The question addressed here is which share of S replaced by Se brings the volume per atom of Ta3S4 (C2/m) to 17.526 Å³, to within 0.100 Å³, and it is answered by a series of PBE calculations with the unnamed code. The setup permits computations at 0, 25, 50, 75 and 100 %, and no further settings are included in the series.

We begin at 100 %, where the calculation yields 19.936 Å³. The extreme setting used in the first run produced a value that was too high, which leaves only one side of the range open. The run with 50 % follows and gives 18.675 Å³. A linear estimate based on the two latest runs puts the target near 4 %. Running at 0 %, the nearest available setting, we obtain 17.509 Å³. The result therefore agrees with the target of 17.526 Å³ within the tolerance, and no further runs are needed.